Selection of a crystal with a required band gap from crystals that contain caesium

This entry records the search for a crystal, among 12 crystals that contain caesium, with a band gap of 1.29 eV, within 0.20 eV. The band gap is calculated with PBE in GPAW, one candidate at a time.

The formation energy of each candidate is known from earlier calculations and is listed below.

\begin{tabular}{lrr}
\hline
candidate & structure & formation energy (eV/atom) \\
\hline
CsCdIF2 & Pmmm & -1.9047 \\
Cs2SrPbCl6 & P4/mmm & -1.9574 \\
CsPbCl3 & cubic perovskite & -1.5678 \\
CsNaTe & P4/nmm & -0.7325 \\
Cs5KZnSe4 & Cc & -1.0536 \\
Cs2BrCl & P4mm & -1.9064 \\
Cs2SeBr6 & Fm-3m & -1.0766 \\
Cs2Zn3TeN2 & P6/mmm & -0.1333 \\
Cs3Rb2Cl5 & P4/mmm & -1.9509 \\
Cs2CuAgO2 & C2/m & -0.8591 \\
Cs2LiSbBr6 & Amm2 & -1.3697 \\
Cs3PtO2 & P4\_2/mnm & -0.9025 \\
\hline
\end{tabular}

Among crystals that contain caesium, earlier results indicate that a higher formation energy mostly goes with a smaller band gap. The choice of candidates follows this trend. Cs3Rb2Cl5 is taken as the starting candidate, and its band gap is found to be 4.91 eV. Too high, so Cs2CuAgO2 is tried next, with a higher formation energy of −0.8591 eV/atom. Its result is 1.30 eV. The result is within the tolerance, and the search ends with this crystal.